For CaCl2 (rutile), the pressure was sought at which the calculated volume per atom equals 26.46 Å³ within 0.20 Å³. All runs used r2SCAN in VASP. Runs are restricted to 0, 1.5, 3 and 6 GPa.

Starting at 1.5 GPa, the calculation yields 27.45 Å³. Given that pressure lowers the volume per atom, and that the value so far is too high, the next setting is 3 GPa. It gives 26.57 Å³. That is close enough to 26.46 Å³, and the search concludes after two runs.